## Which share of Si replaced by Ge gives SiPbC2 (P3m1) the lattice parameter a we want

Goal: find the share of Si replaced by Ge at which the lattice parameter a of SiPbC2 (P3m1) is 3.433 Å, give or take 0.004 Å. The calculations are done with PET-MAD-S 1.6+D3(BJ) in UPET. Only a fixed set of settings is available for runs, namely 0, 33.3, 66.7 and 100 %.

Our first run is at 100 %, with a result of 3.463 Å. With the first run at one end of the range and its value too high, the remaining choices all lie on one side. Running 33.3 % gives 3.405 Å. A linear estimate based on the last two runs lands at about 65 %. The run at the nearest setting, 66.7 %, gives 3.434 Å. The target of 3.433 Å is met within the tolerance, and the search ends here.